# Determination of the biaxial strain in the (110) plane that gives SiGeO4 (I-4) a specified minimum direct gap

The search concerns SiGeO4 (I-4) and asks which biaxial strain in the (110) plane brings its minimum direct gap to 5.41 eV, within 0.01 eV. The answer is obtained from r2SCAN calculations in VASP. Calculations are available only at -2.4, -1.2, 0, +1.2 and +2.4 %.

Starting at 0 %, the calculation gives 5.56 eV.

Since the result exceeds the target and the direction of the dependence is not yet known, a further run follows at +2.4 %. The result there is 5.41 eV. The value is thus close enough to the target of 5.41 eV, and the search concludes.